Searching crystals of space group C2 for a given band gap

Among 9 crystals of space group C2, which one has a band gap of 2.04 eV to within 0.10 eV? I find out by calculating candidates one by one with GLLB-SC, in GPAW. Before these calculations I relaxed the crystal structures with a different method, PBEsol. Each candidate's mean atomic mass is given below. These values are known before the search starts.

| candidate | mean atomic mass (u) |
|---|---|
| WSi3O8 | 33.0 |
| BiSbTe3 | 142.7 |
| TiGe2O6 | 32.1 |
| Zn2BeHgTe4 | 106.3 |
| NaLi2AgH8N4 | 13.1 |
| Cd4P6ICl | 66.5 |
| BiSbS3 | 85.4 |
| SiSnSe2S2 | 61.5 |
| BiSbSe3 | 113.5 |

The choice is guided by a trend seen earlier for crystals of space group C2. Where the mean atomic mass is higher, the band gap is mostly smaller. SiSnSe2S2 comes first and gives 2.98 eV. Since the result lies above the target, I choose a candidate with a higher mean atomic mass. It is BiSbS3 (85.4 u), and the result is 1.69 eV. Drawing a straight line through the two latest results, I expect the target at a mean atomic mass of roughly 78.9 u. Among those left, Cd4P6ICl, at 66.5 u, is nearest, and I obtain 2.02 eV. This crystal meets the target of 2.04 eV, so the search ends here.